Which of the crystals of space group P4/mmm reaches a chosen elastic constant C12

Using PET-MAD-S 1.6 in UPET 0.3.1, we calculate the elastic constant C12 of 12 crystals of space group P4/mmm one after the other until one reaches 51.94 GPa within 6.00 GPa. The starting point is the formation energy of each candidate, which earlier calculations supply as follows.

```
candidate,formation energy (eV/atom)
HfTeF2,-2.665
K2PtF4,-2.360
LaPt2Sn,-0.758
Cs2NaBiF6,-2.820
BaAlS2F,-2.351
NbPtRu2,-0.446
TiNbC2,-0.897
Ag2BrF,-0.772
NbMoN2,-0.630
Cs2AuAsCl6,-1.295
Lu6ZnInC2,-0.596
ZrHfSi2,-0.651
```

For crystals of space group P4/mmm, previous results indicate that formation energy and elastic constant C12 mostly rise together, so that a higher formation energy points to a higher elastic constant C12. This serves as a guide in the search.

A first calculation, for NbMoN2, returns 363.83 GPa. This result is too high, so we turn to a crystal with a lower formation energy: Cs2NaBiF6, whose formation energy is -2.820 eV/atom. It gives 20.99 GPa. The last two results, joined by a straight line, point to a formation energy of about -2.622 eV/atom. Of the candidates left, HfTeF2 (-2.665 eV/atom) comes closest, and its calculation returns 11.87 GPa. Here HfTeF2 departs from the expected trend and moves away from the target, so more than the formation energy matters. The search continues. Since the result falls short of the target, the next candidate has a higher formation energy. We take BaAlS2F (-2.351 eV/atom) and find 52.56 GPa. With this crystal the search reaches its goal. It takes four runs in all.